A search was made for the strain along [001] under uniaxial stress at which the maximum zone-centre phonon frequency without LO shift of ZrH2 (I4/mmm) equals 1296.36 cm⁻¹ to within 2.00 cm⁻¹, using PET-OMAD-S as implemented in UPET. Only the settings -3.6, -2.4, -1.2 and 0 % can be examined, as the runs are restricted to these values.

A first run at 0 % produces 1257.37 cm⁻¹. With the first run placed at one end of the range of settings and its result too low, the remaining candidates all lay on one side, and the following run, at -2.4 %, gave 1283.35 cm⁻¹.

A straight line through the last two results reaches the target at about -3.6 %. The nearest available setting is -3.6 %, which gives 1297.03 cm⁻¹. This lies within the tolerance, and the search ended there.